### Screening crystals of space group P1 by band gap

The task is to find, among 12 crystals of space group P1, a crystal whose band gap is 4.5 eV within 0.2 eV. Each candidate is calculated in turn with r2SCAN, using VASP. Earlier calculations give the formation energy of each candidate:

```
candidate,formation energy (eV/atom)
Rb2Au2ICl5,-1.17
Cd4HgTe4Se,-0.51
Co6PtRh4Ir,-0.02
AlCd2AgTe4,-0.46
MgGeSbAs,-0.17
GaIn3S6,-0.75
NaAg3Ge2S6,-0.47
Si3GeN4O2,-1.58
Be2SiSnSbAs3,-0.17
ZnBePb2As4,-0.10
GeSnSeS3,-0.40
Zn3Cd2HgS6,-0.78
```

For crystals of space group P1, earlier results link formation energy and band gap: where the formation energy is higher, the band gap is mostly smaller. This trend guides the choice.

For the first candidate, Be2SiSnSbAs3, the result is 0.6 eV. The result is too low. With a lower formation energy of −1.17 eV/atom, Rb2Au2ICl5 is next and gives 0.6 eV. The value falls short of the target. A crystal with a lower formation energy is next, Si3GeN4O2 with −1.58 eV/atom, and it gives 4.9 eV. The search ends without a match. From the results so far and the rule that guided the search, the wanted crystal should have a formation energy between −1.58 eV/atom and −1.17 eV/atom. None of the untried candidates falls in that range. The closest result is that of Si3GeN4O2, with 4.9 eV.